We want the biaxial strain in the (001) plane at which ZrTiTa2N4 (Pmm2) has an in-plane stress of 5.7 GPa, within 1.0 GPa. To find it, runs are made with r2SCAN in VASP 6.6.1. Only the settings -2, -1, +1 and +2 % are available for calculation.

The first run, at -2 %, gives -14.4 GPa.

So far the result is too low. Given that more stretching needs more tensile stress, the setting on the side indicated is +1 %, and it yields 6.4 GPa.

That is close enough to the target to count, and the search ends here.